Here is the search for a maximum gap near the Fermi level of 3.44 eV, within 0.08 eV, among 11 selenium-doped crystals that contain sulfur. The maximum gap near the Fermi level was calculated for one candidate at a time, with HSE06 in the unnamed plane-wave code.

The table below gives the distance to the site's neighbours for each candidate, taken from earlier calculations.

| candidate | crystal structure | defect | mean distance to neighbours (Å) |
|---|---|---|---|
| SnS | Pnma | Se-doped, cell of 32 atoms | 2.473 |
| ZnAg2SnS4 | I-42m | Se-doped, cell of 32 atoms | 2.586 |
| Ga2S3 | P6_1 | Se-doped, cell of 30 atoms | 2.431 |
| In2S3 | R-3c | Se-doped, cell of 40 atoms | 2.711 |
| GeS2 | Fdd2 | Se-doped, cell of 36 atoms | 2.353 |
| Cu2ZnSnS4 | I-42m | Se-doped, cell of 32 atoms | 2.660 |
| ZnS | P6_3mc | Se-doped, cell of 48 atoms | 2.432 |
| SbS2 | – | Se-doped, sheet, cell of 30 atoms | 2.539 |
| AgCSN | Pnnm | Se-doped, cell of 64 atoms | 1.815 |
| Ag2HgGeTe3S | Cm | Se-doped, cell of 32 atoms | 2.548 |
| SnS2 | Fd-3m | Se-doped, cell of 24 atoms | 2.522 |

Earlier results for selenium-doped crystals that contain sulfur show that those with a larger distance to the site's neighbours mostly have a smaller maximum gap near the Fermi level, and I used that to guide the choice.

The first candidate was Se-doped SnS, with a maximum gap near the Fermi level of 1.45 eV. Being below the target, this pointed towards a smaller distance to the site's neighbours, so I took Se-doped GeS2 next, with a distance to the site's neighbours of 2.353 Å, and got 3.41 eV. So this is the crystal in question, and the search ended after two runs.